Screening crystals that contain potassium by formation energy

Among 15 crystals that contain potassium, we look for one with a formation energy of −3.2852 eV/atom, to within 0.1000 eV/atom. Each candidate is calculated in turn with WC, using SIESTA 5.4.2. Before choosing, we list the mean nearest-neighbour distance of each candidate, which earlier calculations have already provided.

\begin{tabular}{lrr}
\hline
candidate & structure & mean nearest-neighbour distance (Å) \\
\hline
KLaHf2O6 & Amm2 & 2.1911 \\
KScO2 & R-3m & 2.2798 \\
KSrTi2O6 & P4/mmm & 2.1096 \\
CsKHfF6 & P3m1 & 2.1917 \\
KSnI3 & cubic perovskite & 3.3455 \\
KLaTi2O6 & Amm2 & 2.0941 \\
K2PtCl6 & Fm-3m & 2.5768 \\
KLaZr2O6 & Amm2 & 2.1969 \\
KNaGeAs2 & Ima2 & 2.7649 \\
KAuS & Cmcm & 2.6208 \\
K3GaCl6 & Fm-3m & 2.6839 \\
K2Ta2P3Cl3 & Amm2 & 2.6186 \\
K4CdBi2 & R-3m & 3.2444 \\
K4ZnBi2 & C222\_1 & 3.1578 \\
KMg4AsO3 & P-6m2 & 2.1415 \\
\hline
\end{tabular}

We are guided by earlier results for crystals that contain potassium, in which those with a larger mean nearest-neighbour distance mostly show a higher formation energy.

For KNaGeAs2, the first candidate, the formation energy is −0.3502 eV/atom.

We are above the target, so we move to a smaller mean nearest-neighbour distance and take KLaTi2O6 (2.0941 Å). The result is −3.2889 eV/atom.

The search is complete after two runs, since this crystal meets the requirement.